We search for the pressure that brings the mean nearest-neighbour distance of Si (diamond) to 2.353 Å, within 0.001 Å, using PBE calculations in CP2K. Results can be obtained for 0, 0.5, 1 and 1.5 GPa, but not for intermediate or other settings.

Starting at 1 GPa, the result is 2.357 Å.

The current value is too high, and pressure usually brings the atoms closer together. The search therefore moves to 1.5 GPa, which yields 2.353 Å.

The result meets the target of 2.353 Å within tolerance, so the search stops here, after two runs.